At which biaxial strain in the (11-20) plane does the mean nearest-neighbour distance of GaN (wurtzite) come to 1.943 Å, within 0.003 Å? This is answered with calculations in VASP 6.6.1, using PBE. The only settings that can be computed are -3, -1.5, 0, +1.5 and +3 %.

A first calculation at -1.5 % yields 1.951 Å.

The current value is too high. From physics, stretching a crystal usually moves its atoms apart. The search therefore moves to -3 %. This run gives 1.937 Å.

The search ends without a match. The target 1.943 Å falls between the results of the neighbouring settings -3 % and -1.5 %. Neither lies within the tolerance. The best of the two is -3 %, at 1.937 Å. Interpolating linearly, the target would be reached near -2.4 %.